We search 13 crystals of space group C2/m for a density of 4.44 g/cm³, within 0.20 g/cm³, with one PBE+D3(BJ) calculation in the unnamed plane-wave code per candidate.

Known values of mean atomic mass for the candidates are given below.

```
candidate    mean atomic mass (u)
HfTaSe4                    112.55
Cd2Ge2P3Cl3                 56.94
MgZnH4O4                    15.77
As2Se2S                     67.97
MgZnCl4                     38.58
Sb4Te3S3                    96.60
GaSbTe3                    114.86
ZrHfS4                      66.33
CuCl2                       44.82
Zr3Hf2S10                   63.42
HfPt2Te6                   148.25
CaMg3Cl8                    33.05
Ga4GeS8                     46.77
```

The choice uses the trend found earlier for crystals of space group C2/m: a higher mean atomic mass mostly comes with a higher density.

We start with MgZnH4O4, whose density comes out as 3.25 g/cm³.

The value falls short of the target, so MgZnCl4, with a higher mean atomic mass of 38.58 u, comes next and gives 2.94 g/cm³.

Contrary to the rule of thumb, the result moved away from the target with MgZnCl4. Factors other than the mean atomic mass play a role, and we go on. Since the result is too low, we turn to a higher mean atomic mass and take ZrHfS4 (66.33 u). It gives 5.07 g/cm³.

The straight line through the last two results reaches the target near a mean atomic mass of 58.12 u. The nearest candidate left is Cd2Ge2P3Cl3 (56.94 u), with 4.53 g/cm³.

This crystal matches the target of 4.44 g/cm³ within tolerance and is the one sought, found after four runs.